To see where the transverse strain of GaInO3 (Cmc2_1) comes to 0.31 % within 0.07 %, I varied the strain along [100] under uniaxial stress and calculated each case with HSE06+D3(BJ) in the unnamed code. Any run I do has to be at one of -1.5, -0.75, +0.75 and +1.5 %, as no other settings are possible.

The first calculation was at -1.5 %. It came out at 0.69 %. The last result was too high, and since a crystal that is stretched in one direction usually shrinks across it, -0.75 % was the sensible next setting. That run gave 0.35 %. This is close enough to 0.31 %, and the search ended with that run.